**PtSe2 (CdI2 type): biaxial strain in the (0001) plane required for a given volume per atom**

Task: find the biaxial strain in the (0001) plane that brings the volume per atom of PtSe2 (CdI2 type) to 19.57 Å³ (tolerance 0.02 Å³). Method: PBE+D3(BJ), program: VASP. Admissible settings: -2, -1, 0, +1 and +2 %. No intermediate values can be computed.

A first calculation at 0 % returns 19.78 Å³. The current result is too high. It is known that stretching a crystal usually gives it more volume. The search therefore moves to -1 %, which yields 19.67 Å³. Fitting a straight line to the last two runs gives roughly -1.9 %. The closest setting is -2 %, where the value is 19.57 Å³. The tolerance is met, so no further run is needed.

All runs are summarised below, in the order of execution.

```
strain (%),volume per atom (Å³)
0,19.78
-1,19.67
-2,19.57
```